Density of Sr2HfSnO6 (C2/m) as a function of biaxial strain in the (001) plane

Calculations with AM05 in VASP 6.6.1 are used to find a suitable biaxial strain in the (001) plane for Sr2HfSnO6 (C2/m). The target is a density of 7.116 g/cm³. The tolerance is 0.010 g/cm³. Calculations are restricted to the settings -1, 0, +1 and +2 %.

At 0 %, the first run gives 7.035 g/cm³.

The current value is too low. It is known that stretching a crystal usually lowers its density. The search therefore moves to −1 %, which gives 7.122 g/cm³.

The target of 7.116 g/cm³ is reached within the tolerance. The search stops after two runs.

The exact target of 7.116 g/cm³ corresponds to about −0.93 %, interpolated from the runs.